A search among single layers for a chosen effective electron mass

We looked for a crystal with an effective electron mass of 0.50 mₑ, within 0.05 mₑ, among 8 single layers. Each candidate was calculated in turn with LDA (VWN) in FLEUR. All structures used here had first been relaxed with r2SCAN+D3(BJ).

For each candidate, the band gap was available from previous calculations, as the table shows.

| candidate | band gap (eV) |
|---|---|
| PtO2 | 1.681 |
| Bi2Te3 | 0.901 |
| MgI2 | 3.518 |
| YCl3 | 4.827 |
| Bi2Te2S | 0.850 |
| WMoSe2S2 | 1.506 |
| InTe | 1.427 |
| ZrS2 | 1.093 |

The selection was guided by earlier results for single layers, in which the effective electron mass was mostly larger where the band gap was larger.

A first calculation, for YCl3, gave an effective electron mass of 1.66 mₑ. This was too high, so a crystal with a smaller band gap was taken next: PtO2, whose band gap was 1.681 eV. It gave 1.32 mₑ. The result exceeded the target, and a candidate with a smaller band gap was chosen, Bi2Te3 at 0.901 eV. This gave 0.08 mₑ. A linear estimate from the last two results placed the target near a band gap of 1.165 eV. The closest remaining candidate was ZrS2, with 1.093 eV, which gave 0.49 mₑ. This crystal was therefore the one sought, and the search ended after four runs.